Finding a crystal with a given ionisation energy among sheets that contain magnesium

Here the question is which of 8 sheets that contain magnesium reaches an ionisation energy of 6.376 eV, give or take 0.090 eV. The ionisation energy is computed for one candidate at a time, with LDA in GPAW. The atomic positions and cell shapes had already been relaxed with PBE+D3(BJ), not with the method used for these calculations.

From earlier calculations we already know the band gap of every candidate, as the following table shows.

\begin{tabular}{lrr}
\hline
candidate & form & band gap (eV) \\
\hline
MgCl2 & 2 layers & 5.6 \\
MgZnI4 & single layer & 1.9 \\
MgI2 & 2 layers & 3.6 \\
Mg4H2O5 & 2 layers & 2.7 \\
MgZnBr4 & 2 layers & 3.4 \\
MgCdCl4 & 3 layers & 3.8 \\
MgHgI4 & single layer & 1.9 \\
MgZnCl4 & 2 layers & 4.2 \\
\hline
\end{tabular}

For sheets that contain magnesium, earlier results suggest that the ionisation energy is mostly higher where the band gap is larger. We use this as a guide.

First, MgCl2 is calculated, with a result of 8.363 eV. The result lies above the target, so we pick MgCdCl4, whose band gap of 3.8 eV is smaller. Its result is 8.234 eV. The value is too high. MgZnI4, whose band gap is smaller at 1.9 eV, comes next and gives 6.419 eV. That is within the tolerance, so the search ends with this crystal.